We are looking among 13 crystals that contain selenium for one with a Debye temperature of 201 K, to within 6 K. Each candidate is calculated separately with PBEsol in Quantum ESPRESSO. The table below lists the volume per atom of each candidate, taken from earlier calculations.

| candidate | structure | volume per atom (Å³) |
|---|---|---|
| Na8Se3O | Pm-3m | 22.8 |
| ZnCdSeS | R3m | 23.4 |
| NaLiSe | P4/nmm | 19.7 |
| MgSe | NiAs type | 20.3 |
| Zn4TeSeS2 | Pmm2 | 22.0 |
| AlCuHg2Se4 | I-4 | 24.8 |
| Hg4Se3S | P-4m2 | 28.0 |
| NbCu3Te3Se | R3m | 24.4 |
| Zn2HgSe2S | Imm2 | 23.2 |
| Mg2ZnCdSe4 | C2/m | 20.3 |
| Pb3SeS2 | P-3m1 | 26.5 |
| Cd4Te3Se | P-43m | 32.7 |
| Al2SeS2 | Imm2 | 22.2 |

Earlier results tell us that for crystals that contain selenium, the Debye temperature is mostly lower when the volume per atom is larger. That guides the choice here.

The first candidate is NaLiSe. Its Debye temperature comes out as 317 K. To bring the value down we choose a larger volume per atom: Hg4Se3S has 28.0 Å³ and gives 148 K. Drawing a straight line through the last two points, we expect the target near a volume per atom of 25.4 Å³. So we take AlCuHg2Se4 (24.8 Å³) and get 199 K. This is close enough: AlCuHg2Se4 gives 199 K.